The goal is the strain along [001] under uniaxial stress at which W2SeS3 (Pmm2) has a density of 8.21 g/cm³, to within 0.01 g/cm³. Each run uses PBE+D3(BJ) in the unnamed code. Calculations can be done for -1, 0, +1 and +2 % and for no other setting.

The first setting tried is 0 %. It yields 8.32 g/cm³. Current value: too high. Because stretching a crystal usually lowers its density, we move to +1 %. Result: 8.27 g/cm³. Assuming a straight line through the last two runs, the target falls at about +2.2 %. The nearest setting, +2 %, gives 8.21 g/cm³. The target is 8.21 g/cm³, and this result lies within the tolerance. We stop here.